**Volume per atom of Lu2TlAg (Heusler) as a function of pressure, and where it meets the target**

Using optB88-vdW in VASP, I looked for the pressure that brings the volume per atom of Lu2TlAg (Heusler) to 23.5 Å³, to within 0.1 Å³. Keep in mind that we can run it at 0, 1.5, 3, 4.5 and 6 GPa, and at no other setting.

Starting at 0 GPa, the result was 23.9 Å³.

The value so far is too high. Since pressure lowers the volume per atom, the next setting belongs on the side that corrects this, so I tried 1.5 GPa, which gives 23.5 Å³.

That meets the target within the tolerance, so there was no need to go further. In all, the search used two runs.